The question is which biaxial strain in the (0001) plane gives Se (P3_121) a minimum direct gap of 0.91 eV, within 0.01 eV. It is answered by calculations with rVV10, carried out in the unnamed code. Calculations are available only at the following settings: 0, +1, +2 and +3 %.

The first setting tried is 0 %, and the value there is 0.64 eV.

With the first value too low at an end of the available range, all remaining settings lie on one side of it. Next comes +2 %, at which the result is 0.82 eV.

A straight line through the last two runs reaches the target at about +3.0 %. The nearest available setting is +3 %, which gives 0.91 eV.

The result agrees with the target of 0.91 eV within the tolerance, so the search stops here.